The pressure required for a target lattice parameter c in MnSnO3 (R-3)

The aim was to find the pressure for which the lattice parameter c of MnSnO3 (R-3) equals 14.02 Å within 0.02 Å. All runs used PBEsol in Quantum ESPRESSO. Calculations are available only at the following settings: 0, 2.5, 5 and 7.5 GPa.

At 0 GPa, the calculation gives 14.40 Å. Because pressure usually shortens the lattice parameters, a value that is too high indicates on which side the target lies. The next run was therefore made at 5 GPa and yielded 14.15 Å. Drawing a straight line through the two most recent runs gives an estimate of about 7.6 GPa. The nearest setting available is 7.5 GPa, which yields 14.03 Å. With the target of 14.02 Å reproduced within the tolerance, the search is complete.